On the shear strain between [11-20] and [1-100] required for a given mean nearest-neighbour distance of Ru (hcp)

Calculations with PBE, performed in VASP, are used to determine the shear strain between [11-20] and [1-100] at which Ru (hcp) attains a mean nearest-neighbour distance of 2.6476 Å, to within 0.0009 Å. The set of settings at which calculations were possible is limited to 0, +2.25, +4.5 and +6.75 %.

The starting point is 0 %, for which the calculation returns 2.6535 Å. A value that is too high at an extreme setting leaves only one direction open. Accordingly, +4.5 % was examined next, and it gave 2.6471 Å.

This lies within the tolerance around the target of 2.6476 Å, and the search ends after two runs. The runs, when interpolated, suggest that the value would equal 2.6476 Å exactly at about +4.15 %.